Which of 13 crystals that contain indium has a shear modulus of 37.7 GPa, within 3.0 GPa? The shear modulus is calculated with PET-OMAD-S in UPET, one candidate at a time. The table lists the formation energy of each candidate from earlier calculations.

| candidate | structure | formation energy (eV/atom) |
|---|---|---|
| GaInS3 | R32 | −0.55 |
| Ga4InSb3As2 | R3m | −0.13 |
| InPt2As | Pmn2_1 | −0.38 |
| Ga4InAs2P3 | Cm | −0.32 |
| In3Au2Sn | R3m | −0.22 |
| Al4GaIn3As8 | Amm2 | −0.32 |
| GaIn5P6 | P31m | −0.23 |
| YScInN3 | I4mm | −1.21 |
| AlIn3P4 | P-43m | −0.29 |
| Al2GaInSb4 | Pm | −0.10 |
| Sc3GaIn3N7 | R3m | −0.83 |
| Al2In2SbAs2P | C2 | −0.26 |
| Sc3GaInN5 | R3m | −1.23 |

Earlier results for crystals that contain indium show that those with a higher formation energy mostly have lower values of shear modulus. This guides the choice.

Calculated first, GaIn5P6 gives 31.5 GPa. That is too low, so a crystal with a lower formation energy comes next: AlIn3P4, with −0.29 eV/atom. It gives 31.9 GPa. Too low. Moving to a lower formation energy, the next candidate is InPt2As (−0.38 eV/atom), which yields 35.6 GPa. The search therefore ends here with the crystal sought.